Target: a maximum zone-centre phonon frequency without LO shift of 912.2 cm⁻¹ for Ge2SiN4 (Cc), within 1.0 cm⁻¹. Variable: strain along [010] under uniaxial stress. Method: r2SCAN in the unnamed plane-wave code. Runs can be made only at -3, -2, -1 and 0 %. Settings in between cannot be run.

A first calculation at 0 % yields 905.6 cm⁻¹. The first run used a setting at one end of the range. Its result was too low. Only settings on one side remain. The next run uses -2 % and gives 920.7 cm⁻¹. From the last two runs, a straight line puts the target at about -0.9 %. At -1 % the value is 912.4 cm⁻¹. That meets the tolerance, and the search stops after three runs.